# Finding the biaxial strain in the (100) plane that gives ZrHfCo4Si4 (C2/m) a chosen mean nearest-neighbour distance

At which biaxial strain in the (100) plane does the mean nearest-neighbour distance of ZrHfCo4Si4 (C2/m) come to 2.3737 Å, within 0.0010 Å? The following runs with PBE in VASP settle this. Calculations are available only at the following settings: -0.75, 0, +0.75 and +1.5 %.

A first run at 0 % yields 2.3666 Å.

The next run uses +0.75 %. It was chosen because the value so far is too low and because stretching a crystal usually moves its atoms apart. The result is 2.3738 Å.

The result is within the tolerance, which ends the search.